The aim is to find, among 12 crystals of space group P3m1, one whose band gap equals 0.65 eV within 0.08 eV. Candidates are calculated one at a time with PBEsol+D3(BJ), using SIESTA. The crystal structures had been relaxed with PBEsol before these calculations. The candidates and their known mean atomic mass are as follows.

\begin{tabular}{lr}
\hline
candidate & mean atomic mass (u) \\
\hline
ZnCdTeSe & 96.1 \\
GaInSb2 & 107.0 \\
Ga2InN3 & 49.4 \\
InAlN2 & 42.5 \\
SiC & 20.0 \\
Ga2InAs3 & 79.8 \\
Ga6SbAs5 & 76.2 \\
Ga6As5N & 67.2 \\
AlGa5N6 & 38.3 \\
Ga2InP3 & 57.9 \\
Cd4HgS5 & 81.1 \\
Ga6As5P & 68.7 \\
\hline
\end{tabular}

The choice of candidates follows a trend from earlier results for crystals of space group P3m1: a higher mean atomic mass mostly comes with a smaller band gap.

The calculation begins with AlGa5N6 and yields 2.21 eV. Being above the target, the result calls for a higher mean atomic mass. The next candidate, ZnCdTeSe at 96.1 u, gives 0.26 eV. From the last two results, a linear estimate suggests a mean atomic mass of about 84.5 u. Among the remaining crystals, Cd4HgS5 (81.1 u) is closest, and its value is 0.73 eV. This crystal meets the target, and no further candidates are examined.